We have 14 films with (11-20) faces and want one with an ionisation energy of 5.6 eV, allowing 0.1 eV. Calculations with PBE+D3 in VASP are made for one candidate at a time. We did not relax the structures with the same method: that step had already been done with PBEsol.

Earlier calculations have already provided the band gap for all candidates. They are collected in the following table.

| candidate | crystal structure | film | band gap (eV) |
|---|---|---|---|
| GaInSbAs(11-20) | P3m1 | 8.6 Å | 1.00 |
| GaAlAs2(11-20) | R3m | 10.1 Å | 0.75 |
| Li3N(11-20) | P6/mmm | 12.6 Å | 0.74 |
| GaAlN2(11-20) | P3m1 | 9.4 Å | 2.33 |
| InAuTe2(11-20) | R3m | 9.1 Å | 0.77 |
| GeSn(11-20) | P3m1 | 8.6 Å, H-capped | 0.55 |
| AlAgS2(11-20) | P3m1 | 15.7 Å | 1.61 |
| Si2PbC3(11-20) | P3m1 | 6.6 Å | 0.42 |
| Cd2HgSeS2(11-20) | P3m1 | 6.3 Å | 1.38 |
| HgZnTe2(11-20) | R3m | 8.9 Å | 1.13 |
| KCaCO3F(11-20) | P-6m2 | 12.7 Å | 4.06 |
| SiGe2Sn(11-20) | R3m | 8.2 Å, H-capped | 1.04 |
| Ga2AsN(11-20) | R3m | 7.1 Å | 0.53 |
| K5Br2Cl3(11-20) | R-3m | 9.0 Å | 4.13 |

A useful guide comes from earlier results for films with (11-20) faces. Those with a larger band gap mostly have a higher ionisation energy, so we pick candidates with this in mind.

Our first candidate, Li3N(11-20), has an ionisation energy of 3.6 eV. This is too low, so we turn to a crystal with a larger band gap: K5Br2Cl3(11-20), whose band gap is 4.13 eV. It gives 5.7 eV. This value is within the tolerance, so this crystal is the one we wanted.